### Protocol: setting the minimum direct gap of GaInSe2 (single layer) through the biaxial strain in its plane

We look for the biaxial strain in its plane that brings the minimum direct gap of GaInSe2 (single layer) to 1.19 eV within 0.07 eV, calculating with PBEsol in GPAW 26.7.0. Calculations are available only at the following settings: 0, +1.2, +2.4 and +4.8 %.

At 0 %, the starting point, the calculation gives 1.71 eV. The value obtained at the extreme setting used first is too high. This leaves only the settings on one side to be examined, beginning with +2.4 %, for which the calculation gives 1.33 eV. The last step went the right way but not far enough, so the next run is at +4.8 %, further on. It gives 0.99 eV. No available setting meets the target. The neighbouring settings +2.4 % and +4.8 % give results on either side of 1.19 eV, yet both fall outside the tolerance. Of the two, +2.4 % comes closest at 1.33 eV, and linear interpolation places the target at about +3.4 %.